## Pt (fcc): solving for the share of Pt replaced by Ni at a wanted lattice parameter a

Question: at what share of Pt replaced by Ni does the lattice parameter a of Pt (fcc) reach 3.92 Å, within 0.01 Å? I answered this with PET-OMat-S calculations in UPET 0.3.1. Only 0, 3.7, 6.25 and 12.5 % can be run, and nothing in between.

First run, at 3.7 %: 3.96 Å. Above the target, and one run cannot tell which way to move. At 6.25 %: 3.95 Å. From a linear estimate the target lies at about 13.9 %, so next is 12.5 %, the closest available. It gives 3.92 Å. That is close enough to 3.92 Å to be within the tolerance, so no further runs are needed.

The table below lists every run from this procedure in the order it was carried out.

```
share replaced (%)  a (Å)
3.7                  3.96
6.25                 3.95
12.5                 3.92
```